In this exercise we look for the pressure at which Ga2TeS (P4/mmm) has a Fermi velocity of 9.46 ×10⁵ m/s, within 0.01 ×10⁵ m/s. The calculations are done with rSCAN in VASP. Before these calculations, the structures were relaxed with r2SCAN, a different method. Only the settings 0, 1, 2, 3 and 4 GPa are open to calculation, so the search proceeds over this list alone.

Starting at 0 GPa, we find 9.31 ×10⁵ m/s. The value from the first run, made at an extreme setting, is too low. Because no setting lies further out on that side, the search must turn toward the others, and the next run, with 1 GPa, gives 9.36 ×10⁵ m/s. A straight line through the last two runs reaches the target at about 3.0 GPa. The nearest available setting is 3 GPa, and it gives 9.44 ×10⁵ m/s. Since the last step helped but fell short, we go on to 4 GPa, which gives 9.46 ×10⁵ m/s. That is close enough to 9.46 ×10⁵ m/s to meet the tolerance, and the search is therefore finished.